PtSe2 (CdI2 type): biaxial strain in the (0001) plane required for a given Fermi velocity

At which biaxial strain in the (0001) plane does the Fermi velocity of PtSe2 (CdI2 type) come to 4.413 ×10⁵ m/s, within 0.020 ×10⁵ m/s? This is determined by calculations with r2SCAN in GPAW. Structures used here come from an earlier relaxation with PBE+D3(BJ). Runs can only be made at the following settings: -2, -1, 0 and +1 %.

A first run at -2 % gives a value of 4.297 ×10⁵ m/s. Setting 0 % was chosen next. The first run, at the end of the available range, had given a value below the target, which leaves only settings on one side. The run with 0 % gives 4.522 ×10⁵ m/s. A straight line through the last two runs reaches the target at about -1.0 %. The nearest available setting, -1 %, gives 4.420 ×10⁵ m/s. The search ends here, since the result is close enough to the target. Total: three runs.